The task is to find the share of Ag replaced by Cd at which the density of ScAgSn (P-62m) reaches 6.975 g/cm³, within 0.020 g/cm³. Calculations with PBEsol in VASP 6.6.1 answer this. Calculations are available only at 0, 33.3, 66.7 and 100 %.

Run 1 is at 0 % and gives 7.275 g/cm³. A value that is too high came from the first run. That run used a setting at the end of the range. The remaining candidates all lie on one side. 33.3 % comes next. The result is 7.143 g/cm³.

By a straight line through the last two results, the target lies at about 76 %. Of the available settings, 66.7 % is nearest. It yields 6.963 g/cm³. This value is close enough to the target. The search is complete.

The table below lists all runs described above, in the order in which they were made.

| share replaced (%) | density (g/cm³) |
|---|---|
| 0 | 7.275 |
| 33.3 | 7.143 |
| 66.7 | 6.963 |